Calculations with PBE in the unnamed plane-wave code determine which biaxial strain in its plane brings the film height of NbWS4 (single layer) to 3.069 Å, within 0.005 Å. For this search, runs are limited to -1.5, 0, +1.5 and +3 %.

The search starts at 0 %, which gives 3.140 Å. The value is too high. With a single run the direction is unknown, so a second run follows at -1.5 %, giving 3.178 Å.

Fitting a straight line to the last two results puts the target near +2.8 %. The run is made at +3 %, the nearest available setting, and gives 3.069 Å. With this result inside the tolerance of the target, the search is complete.